This search varies the share of Te replaced by Se for CaTe (rock salt). The target is a mean nearest-neighbour distance of 3.0308 Å, give or take 0.0100 Å. The calculations use PET-MAD-S 1.6 in UPET 0.3.1. The settings available for runs are 0, 25, 50, 75 and 100 %, and no others.

A run at 100 % comes first. It gives 2.9718 Å.

The first run at an extreme setting gave a value that was too low. This leaves settings on one side only. We therefore try 50 %. The result is 3.0869 Å.

Drawing a straight line through the last two results gives about 74 %. The nearest setting we can use is 75 %. There the value is 3.0310 Å.

This falls within the tolerance of the target value, 3.0308 Å. The search ends after three runs.